Looking through crystals of three elements for a target minimum direct gap

The goal here is to find, among 14 crystals of three elements, a crystal with a minimum direct gap of 1.66 eV, within 0.10 eV. Each candidate is calculated separately with MS-PBEl in VASP.

From earlier calculations, the candidates have the following values of mean nearest-neighbour distance.

```
candidate  structure  mean nearest-neighbour distance (Å)
AgInTe2        I-42d                               2.7919
ZnCd3Te4       P-43m                               2.7416
Si2N2O        Cmc2_1                               1.6717
Ge3SnO8         Immm                               1.9072
CsYO2       P6_3/mmc                               2.4337
GaAgSe2        I-42d                               2.4975
TiSnO4         I-4m2                               2.0019
Hf3SnO8         Immm                               2.0837
AlAgO2      P6_3/mmc                               1.9766
GaB2P3          Imm2                               2.0356
MgSiSe3          R-3                               2.5026
MgSnSe3          R-3                               2.6916
LiYO2       P6_3/mmc                               1.9075
SrBi2O6        P-31m                               2.1905
```

Earlier results for crystals of three elements show that those with a larger mean nearest-neighbour distance mostly have a smaller minimum direct gap. We use this to guide the choice of the next candidate.

A first calculation for MgSiSe3 gives 1.53 eV. The value falls short of the target, so we go to a smaller mean nearest-neighbour distance. For GaAgSe2 (mean nearest-neighbour distance 2.4975 Å), the result is 0.51 eV. The result for GaAgSe2 went the wrong way, despite the rule of thumb. The mean nearest-neighbour distance alone does not settle the question, so we keep searching. Since the result is below the target, we look for a smaller mean nearest-neighbour distance. SrBi2O6, at 2.1905 Å, gives 1.70 eV. This crystal is the one we were looking for, so the search ends after three runs.